# Search over strain along [100] under uniaxial stress for a target density of W3MoO12 (P4/mmm)

I wanted to find the strain along [100] under uniaxial stress at which W3MoO12 (P4/mmm) had a density of 6.484 g/cm³, to within 0.008 g/cm³, and ran PET-MAD-S 1.6 calculations in UPET 0.3.1 to find it. I was limited to runs at -3, -2, -1 and 0 %, so no intermediate settings were tried.

The starting point was 0 %, and the run there gave 6.380 g/cm³.

With the result too low, I used the fact that stretching a crystal usually lowers its density to pick the side of the next step. -2 % gave 6.490 g/cm³.

With that run inside the tolerance, the search was complete after two runs.